Number of layers required for a given band gap in SnS2 (P6_3mc)

The number of layers giving a band gap of 1.263 eV ± 0.020 eV for SnS2 (P6_3mc) is sought. Runs are made with PBE+D3(BJ) in VASP. No settings other than 1, 2, 3 and 4 layers can be run.

The first run is made at 1 layer. Result: 1.570 eV.

2 layers was chosen next, because the first run, made at one end of the range, had given a value that was too high and left settings on only one side. It gave 1.447 eV.

Since the last step fell short, the setting is moved on to 3 layers, which gives 1.347 eV.

Further in the same direction, at 4 layers, a value of 1.267 eV is found.

The result lies within the tolerance of the target, so the search was ended after four runs.